### Screening crystals with the spinel structure for a given minimum direct gap

Among 8 crystals with the spinel structure, the search looks for a minimum direct gap of 0.8 eV, allowing 0.1 eV. Each candidate is calculated separately with LDA in SIESTA. The structures used here come from a prior relaxation with PBE. Known beforehand for all candidates is the mean atomic mass, given here:

| candidate | mean atomic mass (u) |
|---|---|
| Sc2ZnO4 | 31.3 |
| CdAl2O4 | 32.9 |
| ZnIn2O4 | 51.3 |
| Ga2CdO4 | 45.1 |
| Y2CdSe4 | 86.6 |
| ZnGa2O4 | 38.4 |
| Al2CdSe4 | 68.9 |
| Sc2CdO4 | 38.0 |

Previous results on crystals with the spinel structure indicate that the minimum direct gap is mostly smaller when the mean atomic mass is higher. This trend directs the search. The search starts with ZnGa2O4, which gives 2.5 eV. This is too high, so the next candidate has a higher mean atomic mass: Al2CdSe4, with 68.9 u. It gives 1.2 eV. The value is too high. The candidate Y2CdSe4 has a higher mean atomic mass, 86.6 u, and its result is 0.5 eV. After three runs, the search stops without a result. The target was 0.8 eV. The results and the search rule place the mean atomic mass of the wanted crystal between 68.9 u and 86.6 u, and none of the remaining candidates has a mean atomic mass in this interval. The nearest value came from Y2CdSe4, at 0.5 eV.